Which pressure gives Bi2O3 (P-3m1) a density of 10.463 g/cm³, within 0.020 g/cm³? Calculations with PET-OMAD-S in UPET settle this. The workflow accepts only 0, 1.5, 3 and 4.5 GPa as settings, so the answer has to come from this list.

The first run, at 1.5 GPa, gives 10.342 g/cm³. With the value too low, we turn to 4.5 GPa, because pressure raises the density. This run gives 10.579 g/cm³. From the last two runs, a linear estimate gives about 3.0 GPa. The nearest setting we can use is 3 GPa, and it gives 10.463 g/cm³. This meets the target of 10.463 g/cm³ within the tolerance, which ends the search after three runs.